At what pressure does PbSe (rock salt) reach a linear thermal expansion coefficient at 300 K of 10.9 ×10⁻⁶/K, to within 0.6 ×10⁻⁶/K? To find out, we run PBE calculations in Quantum ESPRESSO at several settings. You can choose from 0, 2, 4 and 6 GPa. Other settings cannot be run.

At 4 GPa, the first calculation comes out at 13.4 ×10⁻⁶/K. We are above the target, but one run does not give us a slope. At 0 GPa, the next run gives 23.6 ×10⁻⁶/K. Since the value moved away from the target, we switch direction and calculate at 6 GPa, which gives 11.1 ×10⁻⁶/K. The result falls within the tolerance, which completes the search.